The aim here is to find the biaxial strain in the (0001) plane at which In3AsP2 (P3m1) has a density of 5.01 g/cm³, to within 0.01 g/cm³. The runs were done with GFN1-xTB in tblite. Bear in mind that we can only look at -1.5, -0.75, 0, +0.75 and +1.5 %, since those are the settings for which runs can be done here.

Starting from 0 %, the first result is 4.93 g/cm³. The value so far is too low. Since stretching a crystal usually lowers its density, the next setting to try is -0.75 %, which gives 4.97 g/cm³. A straight line through the last two runs reaches the target at about -1.50 %. The nearest available setting is -1.5 %, which gives 5.01 g/cm³. That meets the target within the tolerance, which ends the search after three runs.